## Dependence of the density of Hf2VRe3 (P6_3/mmc) on share of Hf replaced by Zr

The share of Hf replaced by Zr required for Hf2VRe3 (P6_3/mmc) to have a density of 13.9 g/cm³, within a tolerance of 0.2 g/cm³, is found through a series of PBE calculations in Quantum ESPRESSO 7.5. Runs can be carried out at 0, 25, 50, 75 and 100 %, and at no other setting.

The opening run is made at 50 % and gives 14.2 g/cm³. The value is above the target, but one result cannot show how the setting should change. A second run at 0 % gives 15.7 g/cm³.

The direction was wrong. A run on the other side, at 100 %, yields 12.7 g/cm³. Since the results at 50 % and 100 % bracket the target, 75 % is chosen next. The run gives 13.4 g/cm³. No setting in the available range achieves the target of 13.9 g/cm³ within the tolerance. The results for 50 % and 75 %, which are neighbours, lie on either side of it. The nearer of the two is 50 %, at 14.2 g/cm³, and a straight line through both results crosses the target at approximately 59 %.

The table below collects the runs described above in chronological order.

| share replaced (%) | density (g/cm³) |
|---|---|
| 50 | 14.2 |
| 0 | 15.7 |
| 100 | 12.7 |
| 75 | 13.4 |